A crystal with a target band gap among crystals of four elements

To find which of 12 crystals of four elements reaches a band gap of 1.28 eV (within 0.10 eV), I ran PBEsol0 in VASP on one candidate after another. I took the crystal structures from an earlier relaxation with PBE+D3(BJ) and did not relax them again. I started from the mean atomic mass, which is known for all candidates:

```
candidate           mean atomic mass (u)
GaCuBr2Cl2 (Cm)                     60.7
CaTiCl2O2 (Pmm2)                    31.8
In4Te2SeS (P3m1)                   103.2
CuSbBr2F2 (Pmn2_1)                  63.9
WMoTe2Se2 (P-6m2)                  115.5
LaY3Ge2I4 (Pm)                     105.8
Al4Te2SeS (P3m1)                    59.3
CuSbCl2F2 (Pmn2_1)                  49.0
TiHgCl2O2 (Pmm2)                    58.6
Ga4TeSe2S (P3m1)                    74.6
TiCdCl2O2 (Pmm2)                    43.9
In4TeSe2S (P3m1)                    97.1
```

For crystals of four elements, earlier results show that those with a higher mean atomic mass mostly have a smaller band gap, so I used that to guide the choice.

I started with CuSbBr2F2, which gives 2.73 eV.

Since the value is too high, the next choice is In4Te2SeS, whose mean atomic mass is higher at 103.2 u. The result is 1.27 eV.

So this is the crystal I was looking for.